## Screening crystals of four elements for a given minimum direct gap

My goal was to find, among 11 crystals of four elements, one whose minimum direct gap comes to 0.630 eV within 0.100 eV. I ran PBE calculations in Quantum ESPRESSO 7.5 for one candidate at a time.

Earlier calculations give the volume per atom for each candidate, as follows:

```
candidate    structure  volume per atom (Å³)
HfPbO2F2           R3m                  14.3
Sc2AsPO8         I-4m2                  11.5
CaMgTeSe           R3m                  26.5
MgZnIn4O8        F-43m                  13.2
CsSnBrCl2       P4/mmm                  37.4
MgH4Cl2O2         C2/m                  13.7
La2YAlO6          P3m1                  14.0
Ba3ZnP2S        P4/mmm                  33.8
ScAl2InN4         P3m1                  12.9
AlGaCu2S4        P-3m1                  19.3
HfTi2Ni3Sn3       Imm2                  18.1
```

From what we already know about crystals of four elements, a smaller minimum direct gap usually comes with a larger volume per atom. That guided the next pick.

The first crystal I calculated was La2YAlO6, which gave 3.002 eV.

Too high. Next I took CaMgTeSe, whose volume per atom is larger (26.5 Å³), and got 1.866 eV.

That was too high. I tried Ba3ZnP2S next, with a volume per atom of 33.8 Å³, which is larger, and found 0.862 eV.

A linear estimate from the two latest results gives a volume per atom near 35.5 Å³. I picked CsSnBrCl2, whose volume per atom of 37.4 Å³ is closest, and found 0.673 eV.

That makes this the crystal I was after, matching 0.630 eV closely enough.